Searching crystals with the fcc structure for a wanted product of resistivity and mean free path

Which of these 9 crystals with the fcc structure has a product of resistivity and mean free path of 5.7 ×10⁻¹⁶ Ω m², within 0.2 ×10⁻¹⁶ Ω m²? We calculate the product of resistivity and mean free path for one candidate at a time, using optB86b-vdW in VASP 6.6.1.

Here is the volume per atom for each candidate, as found in earlier calculations:

```
candidate  volume per atom (Å³)
Ba                        58.55
Li                        20.58
Zr                        22.62
Pb                        30.90
Ti                        16.88
Ir                        14.38
Cu                        11.66
Ag                        17.09
Rh                        13.74
```

For crystals with the fcc structure, a larger volume per atom mostly goes with a larger product of resistivity and mean free path, as earlier results show. That helps us decide which candidate to try.

First we calculate Pb and get a product of resistivity and mean free path of 8.2 ×10⁻¹⁶ Ω m².

The value is above the target. We move to a smaller volume per atom and pick Zr, with 22.62 Å³, which gives 5.7 ×10⁻¹⁶ Ω m².

That is the crystal we wanted. The search ends here.